### Finding a chosen surface energy among films that contain potassium

Target: a surface energy of 0.38 J/m², within 0.01 J/m², for one of 8 films that contain potassium. Calculations are done one at a time with PET-OMat-S+D3(BJ) in UPET. Known mean nearest-neighbour distance values for the candidates, from earlier calculations:

\begin{tabular}{lrrr}
\hline
candidate & crystal structure & film & mean nearest-neighbour distance (Å) \\
\hline
K4NaCl5(100) & C2/m & 19.1 Å & 2.9684 \\
RbKCl2(11-20) & R-3m & 9.0 Å & 3.1053 \\
K3Na2Cl5(100) & Immm & 6.2 Å & 2.8774 \\
K5BrCl4(11-20) & R-3m & 6.8 Å & 3.1207 \\
K2NiAs2(100) & Cmcm & 9.6 Å & 2.7207 \\
KCl(110) & rock salt & 8.8 Å & 3.0644 \\
K5Sr2As3(100) & I4/mmm & 5.4 Å & 3.2164 \\
KMgAs(100) & P4/nmm & 6.9 Å & 2.8573 \\
\hline
\end{tabular}

Among films that contain potassium, a larger mean nearest-neighbour distance mostly goes with a lower surface energy, according to earlier results. The choice follows this.

Run 1 is K2NiAs2(100). Result: 0.48 J/m².

To bring the value down, KMgAs(100) is chosen (mean nearest-neighbour distance 2.8573 Å, larger). Result: 0.72 J/m².

KMgAs(100) does not fit the trend and moves the value away from the target. The mean nearest-neighbour distance cannot be the whole story. Since the value is too high, a crystal with a larger mean nearest-neighbour distance is chosen next. This is K5Sr2As3(100), with 3.2164 Å, and it gives 0.38 J/m².

Close enough to 0.38 J/m², so this crystal is the answer. Stopped after three runs.